Out of 13 crystals that contain niobium, I want one whose longitudinal speed of sound comes to 6.286 km/s within 0.100 km/s. The calculations use PET-MAD-S 1.6 in UPET 0.3.1, and I do them for one candidate at a time.

The mean atomic mass is already known for every candidate and is listed below.

```
candidate          mean atomic mass (u)
ZrTi2NbSi8 (Amm2)                    42
Ta3NbC4 (Cmmm)                       85
ZrTaNb2N4 (R3m)                      64
NbVB4 (Immm)                         31
Ta5NbC3 (Cm)                        115
NbAl10W (P312)                       46
Ta2NbWO8 (P2/m)                      64
TaNbAs2 (Imm2)                      106
TiNbN2 (P-3m1)                       42
NbGe (rock salt)                     83
NbAl6W (P4/mmm)                      55
TaNbN (P31m)                         96
NbAlRu (Amm2)                        74
```

Earlier results for crystals that contain niobium show that those with a higher mean atomic mass mostly have a lower longitudinal speed of sound. This relation guides the choice among the candidates.

I began with TaNbN. Its longitudinal speed of sound comes out as 5.502 km/s. Below the target, so next comes NbGe, whose mean atomic mass is lower at 83 u. It gives 4.785 km/s. The result for NbGe moved away from the target, against the rule of thumb, so mean atomic mass is not the only factor. I continue the search. Since the result is below the target, I picked a crystal with a lower mean atomic mass: NbAl6W, at 55 u. It gives 6.492 km/s. Since the result is above the target, I picked a crystal with a higher mean atomic mass: ZrTaNb2N4, at 64 u. It gives 6.226 km/s. This is the crystal I was looking for, so the search ends here.